So here's the problem: for GeO2 (rutile), what strain along [001] under uniaxial stress gives a uniaxial stress of 5.898 GPa, to within 0.600 GPa? We'll work it out with PBEsol calculations in Quantum ESPRESSO 7.5. Runs exist for -1.5, -0.75, +0.75 and +1.5 %. Those are the only settings we can pick from.

Starting at -1.5 %, the result is -6.538 GPa. The value so far is too low. We know that more stretching needs more tensile stress, so the next setting should lie on the side that corrects this. That points to +0.75 %, which gives 2.996 GPa. A linear estimate from the last two points puts the target near +1.43 %. So we go to +1.5 %, the closest available setting, and get 5.849 GPa. Since this is within the tolerance of the target value, there is no need for another run.